Maximum zone-centre phonon frequency without LO shift across crystals of two elements: a targeted search

Aim: to find which of 11 crystals of two elements has a maximum zone-centre phonon frequency without LO shift of 231.65 cm⁻¹, within 10.00 cm⁻¹. The maximum zone-centre phonon frequency without LO shift is calculated with HSEsol in the unnamed plane-wave code, one candidate at a time.

For each candidate the mean atomic mass is known in advance. The table gives these values.

| candidate | structure | mean atomic mass (u) |
|---|---|---|
| InP | zinc blende | 73 |
| CoMo | Pmma | 77 |
| IrMo | Pmma | 144 |
| Pd3Se2 | R32 | 95 |
| VCo | CsCl type | 55 |
| ZrCo | CsCl type | 75 |
| Fe3Pt | Cu3Au type | 91 |
| VSi2 | Cmcm | 36 |
| SiC | P3m1 | 20 |
| NiMo | Pmma | 77 |
| NbN | WC type | 53 |

Earlier results for crystals of two elements show that those with a higher mean atomic mass mostly have a lower maximum zone-centre phonon frequency without LO shift. This guides the choice of candidates. The calculation of NiMo, as first candidate, yields 260.99 cm⁻¹. Too high. Moving to a higher mean atomic mass, the search takes Fe3Pt, whose mean atomic mass is 91 u, and obtains 262.90 cm⁻¹. The outcome for Fe3Pt runs counter to the expected tendency. Clearly more than the mean atomic mass matters here. The search is continued. Since the value lies above the target, Pd3Se2 is chosen for its higher mean atomic mass of 95 u. Its result is 231.51 cm⁻¹. The crystal sought has thus been found, and the search is complete.